The biaxial strain in the (0001) plane at which the birefringence of Y2O3 (P-3m1) reaches -0.027, within 0.001, was determined from r2SCAN calculations performed with the unnamed plane-wave code. No runs are possible at settings other than 0, +0.8, +1.6 and +2.4 %.

The first calculation, performed at 0 %, yielded -0.050. The first run was performed at an end of the range of settings and fell short of the target. The remaining candidates therefore lay on one side only, and the calculation was repeated with +1.6 %, giving -0.035. A linear estimate based on the last two results places the target near +2.45 %. The closest available setting is +2.4 %, at which -0.027 was obtained. With this value, the target is reproduced within the tolerance, and the search was terminated.